Locating the strain along [11-20] under uniaxial stress at which Cd2PI (P3m1) reaches a target volume per atom

Calculations with LDA in CP2K 2026.2 determine the strain along [11-20] under uniaxial stress at which Cd2PI (P3m1) has a volume per atom of 30.28 Å³, to within 0.01 Å³. Runs are available only at 0, +1, +2 and +3 %.

First run, at 0 %: 30.18 Å³.

Current result: too low. Because stretching a crystal usually gives it more volume, the search moves to +1 %. Result: 30.28 Å³. The target was 30.28 Å³. This result is within tolerance, and the search stops here.